## Screening point defects in crystals that contain tungsten by change in volume per atom

This search goes through 10 point defects in crystals that contain tungsten to find one with a change in volume per atom of −0.74 %, within 0.09 %. Candidates are calculated one by one with PBE+D3(BJ), using the unnamed code. Earlier calculations give the distance to the site's neighbours of each candidate, as listed below.

```json
[
  {"candidate": "W2MoS6", "crystal structure": "Cm", "defect": "V-doped, cell of 36 atoms", "mean distance to neighbours (Å)": 2.349},
  {"candidate": "WTe2", "crystal structure": "Pmn2_1", "defect": "I-doped, cell of 24 atoms", "mean distance to neighbours (Å)": 2.740},
  {"candidate": "W2SeS3", "crystal structure": "C2/m", "defect": "Fe-doped, cell of 24 atoms", "mean distance to neighbours (Å)": 2.374},
  {"candidate": "TaWSe3S", "crystal structure": "P3m1", "defect": "Cl-doped, cell of 24 atoms", "mean distance to neighbours (Å)": 2.566},
  {"candidate": "W2Mo2Se7S", "crystal structure": "Cm", "defect": "25% V", "mean distance to neighbours (Å)": 2.474},
  {"candidate": "WMoSeS3", "crystal structure": "P3m1", "defect": "25% Bi", "mean distance to neighbours (Å)": 2.629},
  {"candidate": "WMo3S8", "crystal structure": "Cm", "defect": "Ta-doped, cell of 48 atoms", "mean distance to neighbours (Å)": 2.437},
  {"candidate": "TiNbW2Se4S4", "crystal structure": "P-6m2", "defect": "6.25% Sb", "mean distance to neighbours (Å)": 2.803},
  {"candidate": "NbWSeS3", "crystal structure": "P3m1", "defect": "P-doped, cell of 24 atoms", "mean distance to neighbours (Å)": 2.413},
  {"candidate": "NbWSe2S2", "crystal structure": "P3m1", "defect": "12.5% Bi", "mean distance to neighbours (Å)": 3.022}
]
```

Earlier results for point defects in crystals that contain tungsten show that those with a larger distance to the site's neighbours mostly have a larger change in volume per atom. This rule guides the choice of the next candidate.

Starting with NbWSe2S2 with 12.5% Bi, we obtain 1.52 %. Too high. Following the rule of thumb, we pick I-doped WTe2, with a smaller distance to the site's neighbours of 2.740 Å. The result is 0.95 %. The value exceeds the target, so a crystal with a smaller distance to the site's neighbours comes next. For W2Mo2Se7S with 25% V, with 2.474 Å, the result is −0.69 %. The result lies within the tolerance around the target, which makes this crystal the answer to the search.